We search 15 crystals that contain barium for one with a band gap of 5.044 eV, within 0.200 eV. Each candidate is calculated in turn with HSE06@PBE in GPAW. Before these calculations, all structures had been relaxed with PBE.

The known mean atomic mass of each candidate is given in the following table.

```json
[
  {"candidate": "BaWO4 (I4_1/a)", "mean atomic mass (u)": 64.2},
  {"candidate": "Ba2TaAlO6 (P4/mmm)", "mean atomic mass (u)": 57.9},
  {"candidate": "BaCdSbF (P4/nmm)", "mean atomic mass (u)": 97.6},
  {"candidate": "Ba3SrNb2O9 (P-3m1)", "mean atomic mass (u)": 55.3},
  {"candidate": "Ba2CaTeO6 (I4/m)", "mean atomic mass (u)": 53.8},
  {"candidate": "BaSnO3 (R32)", "mean atomic mass (u)": 60.8},
  {"candidate": "BaSr2MgSi2O8 (P-3m1)", "mean atomic mass (u)": 37.2},
  {"candidate": "BaSrHf2O6 (P4/nbm)", "mean atomic mass (u)": 67.8},
  {"candidate": "BaAg2Se2 (I4/mmm)", "mean atomic mass (u)": 102.2},
  {"candidate": "Ba4TeSe3 (Pm-3m)", "mean atomic mass (u)": 114.2},
  {"candidate": "Ba3Zr2HfO9 (P-3m1)", "mean atomic mass (u)": 61.1},
  {"candidate": "Ba3CaCl8 (Pm-3m)", "mean atomic mass (u)": 61.3},
  {"candidate": "BaIF (P4/nmm)", "mean atomic mass (u)": 94.4},
  {"candidate": "Ba2SI2 (Ibam)", "mean atomic mass (u)": 112.1},
  {"candidate": "Ba3CaF8 (Pm-3m)", "mean atomic mass (u)": 50.3}
]
```

For crystals that contain barium, earlier results suggest that as the mean atomic mass rises, the band gap tends to fall. That helps in choosing which candidate to try. Our first choice is Ba2SI2, with a result of 3.688 eV. That falls short. A crystal with a lower mean atomic mass is next, namely BaIF at 94.4 u, giving 5.004 eV. This is the crystal we were after, which ends the search after two runs.